Among 12 crystals that contain indium, which one reaches a volume per atom of 25.13 Å³, within 0.70 Å³? Calculations with PBEsol+D3(BJ) in SIESTA 5.4.2 go through them one at a time. The table below gives the known mean atomic mass of each candidate.

| candidate | structure | mean atomic mass (u) |
|---|---|---|
| AlIn4SbAs5P | Cm | 84 |
| GaIn4Sb2As3 | Cm | 100 |
| GaIn3P4 | R3m | 67 |
| Al2InP3 | Imm2 | 44 |
| AlGaIn4As5P | Cm | 80 |
| AlInP2 | R3m | 51 |
| In5Sb2As3 | Cm | 104 |
| Al3GaIn2N6 | Cm | 39 |
| AlIn2N3 | Cmc2_1 | 50 |
| Ga2InSb3 | Imm2 | 103 |
| AlInP2 | P3m1 | 51 |
| AlInSbAs | P-4m2 | 85 |

In earlier results for crystals that contain indium, a larger volume per atom mostly came with a higher mean atomic mass, so the mean atomic mass serves as a guide.

Candidate one is Al2InP3, and it gives 21.65 Å³. Since the value falls short, we turn to AlInP2 (R3m), with a higher mean atomic mass of 51 u. The result is 22.59 Å³. A linear estimate from the last two results points to a mean atomic mass of about 70 u. The closest remaining candidate is GaIn3P4 (67 u), which gives 23.79 Å³. The last two results, taken on a straight line, suggest a mean atomic mass of roughly 85 u. Nearest to that among the rest is AlInSbAs (85 u), giving 28.09 Å³. A straight line through the last two results puts the target at a mean atomic mass of about 73 u. Of the crystals left, AlGaIn4As5P comes nearest, at 80 u, and gives 25.37 Å³. This crystal meets the target, so the search is done.